At what biaxial strain in the (100) plane does the density of Ca2WN2 (C2/m) reach 5.926 g/cm³, within 0.020 g/cm³? This is determined by calculations with PBE in SIESTA. Calculations are possible at -1.5, 0, +1.5 and +3 % and at no other settings.

The search begins at 0 %, with a result of 5.790 g/cm³.

The value obtained is too low. Physically, stretching a crystal usually lowers its density. The search accordingly proceeds to -1.5 %, with a result of 5.936 g/cm³. The target is 5.926 g/cm³, and this result falls within the tolerance. The search ends after two runs.